**Locating a chosen elastic constant C12 among crystals of space group P3m1**

Which of 10 crystals of space group P3m1 has an elastic constant C12 of 39.3 GPa, within 3.0 GPa? To find out, the elastic constant C12 is calculated with PET-MAD-S 1.6 in UPET for one candidate at a time. As a starting point, the mean nearest-neighbour distance of each candidate is taken from earlier calculations and shown in the table.

```
candidate   mean nearest-neighbour distance (Å)
AlGa5As2N4                                 2.02
Si7PbC8                                    1.90
Si4GePb                                    2.41
AlIn2B5N8                                  1.64
Al2GaBSb4                                  2.52
GaIn2P3                                    2.45
BaSrHgAs2                                  3.03
ZnHg2Te2S                                  2.64
AlGa3Sb2P2                                 2.46
Al3CuIrMo3                                 2.58
```

Among crystals of space group P3m1, a larger mean nearest-neighbour distance has mostly gone together with a lower elastic constant C12 in earlier results, and the search makes use of this.

1. A first calculation, for Al2GaBSb4, yields an elastic constant C12 of 35.2 GPa.
2. Being too low, the value points to a smaller mean nearest-neighbour distance. Accordingly, AlGa3Sb2P2 (2.46 Å) is calculated next, giving 41.1 GPa.

Here the target of 39.3 GPa is met, and the crystal in question has been found after two runs.